# Candidate crystals that contain indium for a prescribed mean nearest-neighbour distance

The question is which of 12 crystals that contain indium has a mean nearest-neighbour distance of 2.1564 Å, to within 0.0300 Å. Candidates are calculated one after the other with optB88-vdW in SIESTA 5.4.2.

For each candidate the mean atomic mass is known in advance, as listed below.

```
candidate,structure,mean atomic mass (u)
AlGaInSb3,P3m1,96.13
GaInAsP,Ima2,72.61
Sc5InSbN5,P3m1,44.28
Mg2InAgSe4,I-42m,73.40
ScIn3O6,R3,48.54
AlGaInP3,P3m1,50.74
In2Ag3Au3,Pmm2,143.02
In2SeS,R3m,85.17
AlGaInAs3,P3m1,72.72
InPt5P,P4/mmm,160.17
InAg,CsCl type,111.34
In2S3,R-3m,65.16
```

Earlier work on crystals that contain indium links the mean atomic mass to the mean nearest-neighbour distance. Where the mean atomic mass is higher, the mean nearest-neighbour distance is mostly larger as well. This guides the selection. First, GaInAsP is examined. Its mean nearest-neighbour distance is 2.4979 Å. Too high a value calls for a lower mean atomic mass. The candidate Sc5InSbN5, with 44.28 u, is calculated next and gives 2.1675 Å. This crystal meets the target of 2.1564 Å within the tolerance. Two runs were needed in total.